Which of 11 crystals of space group R3m has a minimum direct gap of 1.1 eV, within 0.1 eV? The minimum direct gap is calculated for one candidate at a time with revPBE in FLEUR MaX-R8.1. Structures had previously been relaxed with PBE. Known values of mean atomic mass for the candidates are as follows.

| candidate | mean atomic mass (u) |
|---|---|
| CuAgCl2 | 60.6 |
| GaBP2 | 35.6 |
| ZnCdTe2 | 108.2 |
| Ga2AsP | 61.3 |
| HfSiC2 | 57.6 |
| AlB3N4 | 14.4 |
| SrTiO3 | 36.7 |
| HfSeS | 96.5 |
| GaAlP2 | 39.7 |
| GaAlN2 | 31.2 |
| GaBAs2 | 57.6 |

In earlier results for crystals of space group R3m, those with a higher mean atomic mass mostly showed a smaller minimum direct gap. Candidates are chosen with this in mind.

For AlB3N4, the first candidate, the minimum direct gap comes out as 4.0 eV.

The value is too high. HfSeS is calculated next, because its mean atomic mass of 96.5 u is higher. The result is 0.4 eV.

To raise the result, Ga2AsP, with a lower mean atomic mass of 61.3 u, is calculated next: 0.8 eV.

A straight line through the last two results puts the target at a mean atomic mass of about 34.9 u. Of those left, GaBP2 comes nearest (35.6 u) and gives 1.2 eV.

This meets the target of 1.1 eV within the tolerance, so the crystal is the one looked for.